Which strain along [001] under uniaxial stress brings the uniaxial stress of CeCdNi4 (F-43m) to −0.82 GPa? We accept results within 0.20 GPa. Each run is done with UPET 0.3.1 at the PET-OMat-S level. Runs are only possible at -1.5, -0.75, +0.75 and +1.5 %.

Run 1 is at −1.5 % and gives −1.60 GPa. The last result is too low. The relevant physics is that more stretching needs more tensile stress. −0.75 % lies on the side this suggests. Its result is −0.79 GPa.

The result falls within the tolerance. The search is done, with two runs in total. For exactly −0.82 GPa, interpolation gives a setting of about −0.778 %.